Target for this search: a band gap of 1.461 eV, within 0.100 eV, among 16 crystals that contain gallium. Candidates are calculated in turn with PBEsol+D3(BJ) in GPAW. All structures come from an earlier relaxation with PBEsol. Below, each candidate is listed with its known mean atomic mass.

```
candidate          mean atomic mass (u)
AlGaS3 (R3c)                         39
Al2Ga2SbP3 (Pm)                      51
AlGa2P3 (I-4m2)                      43
MgZnAlGa3O8 (R3m)                    32
Al2Ga2As3P (Pm)                      56
GaIn4As5 (Cm)                        90
GaInP2 (P3m1)                        62
GaInSe2 (P4/mmm)                     86
Ga2In4As5P (P3m1)                    84
AlGaIn2Se6 (R3)                      80
Li3Ga2 (R-3m)                        32
Al3Ga2In3P8 (Cm)                     51
AlGaO3 (C2/m)                        29
GaInO3 (Cm)                          47
AlGa2InS6 (R3)                       47
GaN (zinc blende)                    42
```

For crystals that contain gallium, earlier results indicate that band gap mostly falls where mean atomic mass is higher. The search uses this to pick candidates.

Starting with GaIn4As5, the calculation gives 0.000 eV.

The value lies below the target. A candidate with a lower mean atomic mass is needed. GaInP2, at 62 u, gives 0.647 eV.

Too low. Next is GaInO3, whose mean atomic mass of 47 u is lower, with a result of 1.405 eV.

At 1.405 eV, GaInO3 lies within the tolerance, so the search ends after three runs.